I have 10 crystals that contain titanium to choose from, and I want one with a formation energy of −0.30 eV/atom within 0.03 eV/atom. I compute the formation energy for one candidate at a time, with PBE in VASP 6.6.1.

Earlier calculations already provide the mean nearest-neighbour distance of each candidate. I list these values here.

```
candidate,structure,mean nearest-neighbour distance (Å)
TiAl8Co4NiPt2,Imm2,2.50
Zr3TiN2,Imma,2.19
ZrTiSi4,Amm2,2.54
Ca2TiPbO6,Amm2,2.01
TiAlIr,I4mm,2.64
TiTaGe2,Pmm2,2.74
Ti2WMoSe2S2,P3m1,2.49
TiZnCO,R3m,1.93
Ti3Si4Ge2,C222,2.59
TiTl2CdTe4,I-42m,2.88
```

Earlier results for crystals that contain titanium show that those with a larger mean nearest-neighbour distance mostly have a higher formation energy, and I used this to guide my choice.

1. First I calculated ZrTiSi4, and the formation energy is −0.60 eV/atom.
2. Since the result is too low, I moved to TiTaGe2, whose mean nearest-neighbour distance is larger at 2.74 Å. The result is −0.29 eV/atom.

This crystal is the one that matches the target of −0.30 eV/atom, so the search is complete.